To find the pressure at which H2C3S2 (P2_1/c) has a lattice parameter b of 3.6124 Å (within 0.0200 Å), I ran PET-MAD-S 1.6+D3(BJ) calculations in UPET. Runs are restricted to the following settings: 0, 1.5, 3, 4.5 and 6 GPa.

Starting at 0 GPa, the result is 3.8226 Å. So far the value is too high. The next setting follows from the fact that pressure usually shortens the lattice parameters, which points to 3 GPa. Its result is 3.5575 Å. Since the results at 0 GPa and 3 GPa bracket the target, I ran 1.5 GPa next, which lies between them. It gives 3.6620 Å. The search ends without a match. The results for 1.5 GPa and 3 GPa, which are adjacent settings, bracket 3.6124 Å, yet both miss the tolerance. Best is 1.5 GPa with 3.6620 Å, and interpolating linearly gives about 2.2 GPa.